The aim is to find the biaxial strain in the (001) plane at which KNbSO2 (P4mm) has a density of 3.175 g/cm³, to within 0.008 g/cm³. The runs use MACE-MPA-0 in MACE. The settings available for the runs are 0, +1.5, +3 and +4.5 %, and no others.

First setting: 0 %. Result: 3.332 g/cm³. Our value is too high, and stretching a crystal usually lowers its density. The search therefore moves to +1.5 %, where we get 3.275 g/cm³. From the last two runs, a linear estimate points to +4.1 %. Rounding to the nearest available setting, we run at +4.5 % and obtain 3.173 g/cm³. The value lies within the tolerance of the target, so no further runs are needed.